Calculations with PBE in the unnamed plane-wave code are used to find a suitable share of Ni replaced by Pt for Ni8Si7Ge (Pm). The target is a volume per atom of 12.89 Å³. The tolerance is 0.20 Å³. Runs are possible only at the following settings: 0, 37.5, 62.5, 87.5 and 100 %.

The first run is at 37.5 %. It gives 13.65 Å³. The value is too high. One run is not enough to know which way to go. A second run at 87.5 % provides this. It gives 15.20 Å³.

A linear estimate from the last two runs puts the target near 13 %. The closest setting that can be used is 0 %. It gives 12.41 Å³. No available setting meets the tolerance. The neighbouring settings 0 % and 37.5 % give results on either side of 12.89 Å³. Of the two, 0 % comes closest, with 12.41 Å³. Linear interpolation places the target near 15 %.